Matching a wanted Fermi velocity across crystals that contain tin

Which of 16 crystals that contain tin has a Fermi velocity of 6.082 ×10⁵ m/s, within 0.300 ×10⁵ m/s? We calculate the Fermi velocity for one candidate at a time, with r2SCAN in GPAW. The table below shows the mean nearest-neighbour distance for each candidate, taken from earlier calculations.

```json
[
  {"candidate": "MnPd2Sn", "structure": "Heusler", "mean nearest-neighbour distance (Å)": 2.772},
  {"candidate": "ZnPtSn2", "structure": "P-3m1", "mean nearest-neighbour distance (Å)": 2.672},
  {"candidate": "Ni3Sn", "structure": "Fm-3m", "mean nearest-neighbour distance (Å)": 2.540},
  {"candidate": "MnCo2Sn", "structure": "Heusler", "mean nearest-neighbour distance (Å)": 2.580},
  {"candidate": "Li2CuSn", "structure": "F-43m", "mean nearest-neighbour distance (Å)": 2.717},
  {"candidate": "InSnTe2", "structure": "P4/mmm", "mean nearest-neighbour distance (Å)": 3.132},
  {"candidate": "Si3Sn", "structure": "R-3m", "mean nearest-neighbour distance (Å)": 2.536},
  {"candidate": "CuPd2Sn", "structure": "Heusler", "mean nearest-neighbour distance (Å)": 2.719},
  {"candidate": "PdSn", "structure": "NiAs type", "mean nearest-neighbour distance (Å)": 2.740},
  {"candidate": "CdSnSe2", "structure": "P4/mmm", "mean nearest-neighbour distance (Å)": 2.915},
  {"candidate": "TaSiSnC", "structure": "Pmm2", "mean nearest-neighbour distance (Å)": 2.136},
  {"candidate": "GeSnPbC", "structure": "P3m1", "mean nearest-neighbour distance (Å)": 2.348},
  {"candidate": "LiCdPtSn", "structure": "F-43m", "mean nearest-neighbour distance (Å)": 2.836},
  {"candidate": "MgAuSn", "structure": "half-Heusler", "mean nearest-neighbour distance (Å)": 2.790},
  {"candidate": "MgCuSn", "structure": "half-Heusler", "mean nearest-neighbour distance (Å)": 2.677},
  {"candidate": "BeSnS2", "structure": "P-4m2", "mean nearest-neighbour distance (Å)": 2.308}
]
```

Earlier data on crystals that contain tin show a trend. Those with a larger mean nearest-neighbour distance mostly also have a higher Fermi velocity. We let this trend guide the search. The first candidate is LiCdPtSn. Its Fermi velocity comes out as 10.094 ×10⁵ m/s. Too high. GeSnPbC has a smaller mean nearest-neighbour distance, 2.348 Å. Its result is 6.245 ×10⁵ m/s. That matches the target of 6.082 ×10⁵ m/s, and we stop here after two runs.